Setting the mean nearest-neighbour distance of CaF2 (fluorite) by means of share of Ca replaced by Pb

The task is to find the share of Ca replaced by Pb at which the mean nearest-neighbour distance of CaF2 (fluorite) reaches 2.42 Å, within 0.01 Å. Calculations with PBEsol in SIESTA 5.4.2 answer this. Calculations are available only at 0, 25, 50, 75 and 100 %.

The first run is at 25 %. It gives 2.39 Å. The result is too low. A single run cannot show the direction. The next run is at 50 %, and it gives 2.42 Å. The result matches the target of 2.42 Å within the tolerance. No further run is needed.